# Finding a crystal with a set band gap among crystals that contain fluorine

Of 10 crystals that contain fluorine, we looked for one with a band gap of 2.8 eV to within 0.2 eV, calculating the band gap with rev-vdW-DF2 in VASP for one candidate at a time. Values of formation energy for all candidates were already available from earlier calculations:

| candidate | formation energy (eV/atom) |
|---|---|
| SnPbNF (Amm2) | -0.5751 |
| PbF2 (Pnma) | -2.4739 |
| SiSnS2F2 (Pmn2_1) | -1.4677 |
| MoPF (P-6m2) | -0.6494 |
| Li2MgZnF6 (P4/mmm) | -2.8272 |
| GeF2 (rutile) | -2.0435 |
| BaSnF4 (P4/nmm) | -3.2259 |
| BaSn2PbF8 (C2/m) | -2.7820 |
| Li2Mg3F8 (R-3m) | -3.4491 |
| SiSnSe2F2 (Pmn2_1) | -1.3158 |

Earlier results for crystals that contain fluorine showed that those with a higher formation energy mostly had a smaller band gap, and this guided the choice.

The first candidate was PbF2, with a band gap of 4.3 eV. The value exceeded the target, so we moved to a higher formation energy and took SiSnS2F2 (-1.4677 eV/atom), which gave 1.1 eV. A straight line through the last two results put the target at a formation energy of about -2.0022 eV/atom. Of those left, GeF2 came nearest, at -2.0435 eV/atom, and gave 2.9 eV. This was the crystal being looked for, and the search ended there.